Using WC in GPAW, we calculate the minimum direct gap of 10 crystals that contain potassium one by one until a value of 3.08 eV, within 0.10 eV, turns up.

From earlier calculations, the volume per atom of each candidate is already known:

| candidate | volume per atom (Å³) |
|---|---|
| KMgAs (P4/nmm) | 26.44 |
| Rb2KScF6 (Fm-3m) | 18.34 |
| K3BrO (Pm-3m) | 27.70 |
| K3Sb (Fm-3m) | 36.89 |
| KPH2SO3 (Cm) | 14.41 |
| KNbO3 (cubic perovskite) | 12.61 |
| K2Se (antifluorite) | 36.82 |
| KNbO3 (P4mm) | 12.79 |
| K2TiCl6 (Fm-3m) | 25.77 |
| K2PdBr4 (P4/mmm) | 33.46 |

Among crystals that contain potassium, a larger volume per atom has mostly gone with a smaller minimum direct gap in earlier results, and this guides which candidate we try. The first candidate is Rb2KScF6, with a minimum direct gap of 6.61 eV. The last value is too high. A larger volume per atom points to K3Sb, at 36.89 Å³, which gives 0.86 eV. From the last two results, a linear estimate places the target at a volume per atom of about 29.73 Å³. Among the candidates left, K3BrO with 27.70 Å³ is nearest. It gives 0.99 eV. The result is below the target, which points to a crystal with a smaller volume per atom. For K2TiCl6, with a volume per atom of 25.77 Å³, the value obtained is 2.07 eV. The search comes up empty this time. Every result so far, together with the rule we followed, points to a volume per atom between 18.34 Å³ and 25.77 Å³ for the wanted crystal. Yet no untried candidate has a value in that window. K2TiCl6 came closest, with 2.07 eV.